**Matching a required volume per atom within crystals of space group Cm**

The search covers 10 crystals of space group Cm. Target: a volume per atom of 14.483 Å³, tolerance 0.500 Å³. Each candidate is calculated separately with LDA in the unnamed plane-wave code.

The candidates and their known mean atomic mass values are as follows.

```
candidate  mean atomic mass (u)
Al3InSb4                   85.4
BN                         12.4
SnO2                       50.2
Ga2AsN                     57.1
C                          12.0
ScGa7N8                    40.3
Zn7BeO8                    37.2
GaInP2                     61.6
Ga3AlN4                    36.5
ScAl3N4                    22.7
```

For crystals of space group Cm, earlier results show that those with a higher mean atomic mass mostly have a larger volume per atom. The next candidate is chosen on this basis.

The search starts with C, which gives 5.511 Å³. Since the value falls short of the target, ScGa7N8 is chosen next for its higher mean atomic mass of 40.3 u. Result: 11.391 Å³. A straight line through the last two results places the target at a mean atomic mass of about 55.2 u. Of the remaining candidates, Ga2AsN is nearest, at 57.1 u, and gives 15.771 Å³. By a linear estimate from the last two results, the target lies at a mean atomic mass near 52.2 u. SnO2, at 50.2 u, is the closest remaining candidate and gives 14.496 Å³. With 14.496 Å³, SnO2 meets the target of 14.483 Å³.